For CdTe (wurtzite), we ask which thickness of a film with (10-10) faces gives a minimum direct gap of 1.125 eV, with a tolerance of 0.030 eV, and answer it with WC runs in GPAW. The geometries used here come from earlier relaxations with PBE. Runs can be performed at 4, 8.1, 12.1 and 16.1 Å, but not at any intermediate setting.

We start at 16.1 Å, which gives 0.997 eV. A value that is too low at an end setting leaves only one direction open. Moving that way, we try 8.1 Å next and find 1.329 eV. We narrow the range between 8.1 Å and 16.1 Å with a run at 12.1 Å, which gives 1.135 eV. This lies within the tolerance, which completes the search.